Target band gap for Mg2Cd3HgTe6 (Cm): a search over the biaxial strain in the (100) plane

The aim here is to find the biaxial strain in the (100) plane that gives Mg2Cd3HgTe6 (Cm) a band gap of 0.618 eV within 0.008 eV. All calculations were done with PBE in VASP 6.6.1. Only 0, +1, +2 and +3 % can be used as settings.

Starting at 0 %, I obtain 0.776 eV.

First run: an extreme setting, and the value is too high. There is nothing further out in that direction, so the search moves the other way. +1 % gives 0.747 eV.

Since the last step did not go far enough, I moved on to +3 % and obtained 0.616 eV.

That is close enough to the target of 0.618 eV, and no further runs were needed.

The following table gives the complete sequence of runs described above.

| strain (%) | band gap (eV) |
|---|---|
| 0 | 0.776 |
| 1 | 0.747 |
| 3 | 0.616 |